We ask at which pressure the shortest interatomic distance of NbSi2 (P6_222) reaches 2.555 Å within 0.004 Å, and answer this with PBE calculations in the unnamed plane-wave code. We compute this quantity only at -2, -1, 0, 0.9, 2.1, 4.5, 9, 15, 22.5 and 30 GPa.

Starting at 0 GPa, we obtain a value of 2.575 Å. With the current value too high, we turn to 2.1 GPa, because pressure usually brings the atoms closer together. This run yields 2.566 Å. Drawing a straight line through the two latest results places the target at about 4.67 GPa. At the nearest setting, 4.5 GPa, we find 2.557 Å. With this value inside the tolerance around the target of 2.555 Å, the search concludes.